For MnFe2Co (P2/m), the biaxial strain in the (001) plane yielding a density of states near the Fermi level of 1.180 states/eV per atom to within 0.008 states/eV per atom is sought. PBE calculations with SIESTA are used for this purpose. No settings other than -2, -1, 0, +1 and +2 % were available for the calculations.

At 0 %, a value of 1.135 states/eV per atom is obtained. Being too low, this value is followed by a second run at +1 %, which is needed to determine the direction of change and gives 1.088 states/eV per atom.

Linear estimation based on the last two runs gives a setting of about -1.0 %. The run at -1 %, the closest available, results in 1.176 states/eV per atom. The target of 1.180 states/eV per atom is thus met within the tolerance, and no further runs were required.